# Si4GeC5 (Cm): volume per atom as controlled by pressure

Using PBE in GPAW 26.7.0, the pressure was adjusted from run to run to bring the volume per atom of Si4GeC5 (Cm) to 10.505 Å³, within 0.030 Å³. The available settings are limited to 0, 4, 8 and 12 GPa.

Run 1 is at 0 GPa and gives 10.880 Å³. The current value is too high, and pressure lowers the volume per atom. The search therefore continued with 8 GPa, which produced 10.495 Å³. This is within the tolerance of the target, so the search ends here.